The question is at which pressure the mean nearest-neighbour distance of Cs3LuBr3Cl3 (R3m) reaches 2.858 Å, within 0.002 Å, and PET-OMAD-S calculations in UPET are used to find it. Runs are only possible at 0, 0.5, 1 and 1.5 GPa, so the answer has to come from one of those settings.

At 0 GPa, the first result is 2.882 Å. The value so far is too high, and since pressure usually brings the atoms closer together, the next setting to try is 0.5 GPa, which gives 2.873 Å.

Drawing a straight line through the two most recent points puts the target near 1.33 GPa, so the next run is at 1.5 GPa, the closest setting available, and it yields 2.847 Å. Following a linear estimate based on the last two runs, the target lies near 1.08 GPa. The nearest available choice, 1 GPa, gives 2.859 Å. That is within the tolerance of the target, so the search stops here.